### The band gap of crystals of three elements: a search for a target value

Among 13 crystals of three elements, which one has a band gap of 6.817 eV, within 0.300 eV? To answer this, we calculate the band gap with GLLB-SC in GPAW 26.7.0, one candidate after another. Before these calculations, all structures were relaxed with r2SCAN.

Below, the candidates appear with their known mean atomic mass.

```
candidate,mean atomic mass (u)
Sc2TeS2 (Immm),56.33
ZrGe5N8 (R-3m),40.46
NbSbO4 (P2_1/c),46.44
Si10GeSn (Cm),39.35
Al2GaAs3 (Imm2),58.08
Rb2TeI6 (Fm-3m),117.77
Sr2SiO4 (I4/mmm),38.19
BaZnF4 (Cmc2_1),46.45
Si11GeN16 (P1),21.63
GaTlSe2 (I4/mcm),108.01
AlPO4 (C222_1),20.33
MgSiP2 (I-42d),28.58
SrCN2 (R-3m),31.91
```

Among crystals of three elements, a higher mean atomic mass mostly goes with a smaller band gap. We use this to guide the search.

We begin with Sc2TeS2. The result is 1.837 eV.

This is too low. The next candidate should have a lower mean atomic mass. We take AlPO4, with a mean atomic mass of 20.33 u. It gives 10.039 eV.

Drawing a straight line through the last two points, we expect the target at a mean atomic mass of roughly 34.47 u. We take SrCN2 (31.91 u), the nearest remaining. The result is 6.426 eV.

A straight line through the last two results puts the target at a mean atomic mass of about 30.66 u. Of the remaining candidates, MgSiP2 comes nearest, at 28.58 u. It gives 2.473 eV.

Contrary to the guide, MgSiP2 took us further from the target. Evidently the mean atomic mass does not decide everything. We go on. As the result falls short of the target, Si11GeN16, with a lower mean atomic mass of 21.63 u, is calculated next and gives 6.859 eV.

The search is complete after five runs. This is the crystal sought.